Calculations with PET-OMat-S in UPET are used to find the share of K replaced by Rb that gives K2SeBr6 (I4/mmm) a lattice parameter a of 7.5900 Å, with a tolerance of 0.0070 Å. Runs are available at 0, 25, 50, 75 and 100 % and at no intermediate or further settings.

The first calculation is done at 0 % and gives 7.5737 Å. With the first run at the edge of the range giving too low a value, the search could only move in one direction. 25 % was therefore used next and gave 7.6104 Å. The search ends without a setting that fits. Between 0 % and 25 %, two neighbouring settings, the result passes 7.5900 Å, yet neither is close enough. The best is 0 % at 7.5737 Å. Interpolating linearly gives about 11 % for the target.